At which biaxial strain in the (0001) plane does the mean nearest-neighbour distance of Zr3HfCN3 (R3m) come to 2.2737 Å, within 0.0020 Å? Runs with PBE in VASP were made to find out. No runs were possible between or beyond the listed settings, which were -1.2, 0, +1.2 and +2.4 %.

The search began at 0 %, which gave 2.2843 Å.

With the value so far too high, the search moved to the side indicated by the physics, because stretching a crystal usually moves its atoms apart. The run at -1.2 % gave 2.2725 Å.

The result fell within the tolerance, and no further runs were needed.

Interpolated between the runs, exactly 2.2737 Å would have been reached at about -1.08 %.